Goal: find the thickness of a film with (11-20) faces at which the ionisation energy of Al2Ga2AsP3 (R3m) reaches 5.51 eV, within 0.02 eV. Calculations with LDA in CP2K answer this. Structures were relaxed beforehand with PBE. Calculations are available at 3.9, 5.9, 7.9 and 9.8 Å and at no other settings.

The first run, at 7.9 Å, gives 5.58 eV. The value is above the target. A single run says nothing about direction, so 5.9 Å is tried as well and gives 5.61 eV. That step went the wrong way. The next run, at 9.8 Å on the other side, gives 5.52 eV. Close enough to 5.51 eV, and the search stops here.